Search over biaxial strain in the (001) plane for a target density in HgSe (zinc blende)

At which biaxial strain in the (001) plane does the density of HgSe (zinc blende) come to 8.14 g/cm³, within 0.01 g/cm³? We answer this with calculations using Stillinger-Weber in LAMMPS 22 Jul 2025. The setup permits runs at -0.75, 0, +0.75 and +1.5 %. No intermediate or further settings enter the calculation.

We start at 0 % and obtain 8.25 g/cm³. The current value is too high. Since stretching a crystal usually lowers its density, the search moves to +0.75 %, which gives 8.20 g/cm³. From a linear estimate through the last two points, the target lies at about +1.65 %. At the nearest setting, +1.5 %, we find 8.15 g/cm³. This is close enough to the target of 8.14 g/cm³, and the protocol ends after three runs.

The following table records each run in the sequence in which it takes place.

| strain (%) | density (g/cm³) |
|---|---|
| 0 | 8.25 |
| 0.75 | 8.20 |
| 1.5 | 8.15 |